The aim was to find which of 10 crystals of space group P-43m has an effective electron mass of 0.300 mₑ to within 0.010 mₑ. Candidates were calculated one after another with FLEUR at the PBEsol level. All calculations were performed on geometries previously relaxed with PBE.

Earlier calculations provide the band gap for every candidate. These values are given below.

```
candidate  band gap (eV)
Mg4ZrN4             2.37
Na3LiBr4            4.15
Li7AgO4             2.32
LiZnN               0.71
Al4As3P             1.27
Na3LiI4             3.73
B4P3N               0.48
NaLi7O4             4.34
Al4P3N              0.46
Al4AsP3             1.18
```

Candidates were selected with the help of earlier results for crystals of space group P-43m, which show that a larger band gap mostly coincides with a larger effective electron mass.

1. Initially, Na3LiI4 was calculated, and its effective electron mass was found to be 0.354 mₑ.
2. Since the value exceeded the target, Li7AgO4, with a smaller band gap of 2.32 eV, was calculated next, yielding 0.529 mₑ.
3. The value for Li7AgO4 runs against the assumed trend and lies further from the target, which shows that more than the band gap is involved. Further candidates were considered. Since the value exceeded the target, Al4P3N, with a smaller band gap of 0.46 eV, was calculated next, yielding 0.206 mₑ.
4. According to a linear estimate, the target corresponded to a band gap of about 1.00 eV. The next candidate was Al4AsP3 (1.18 eV), which gave 0.295 mₑ.

This crystal matches the target of 0.300 mₑ within the tolerance and was accordingly taken as the result of the search.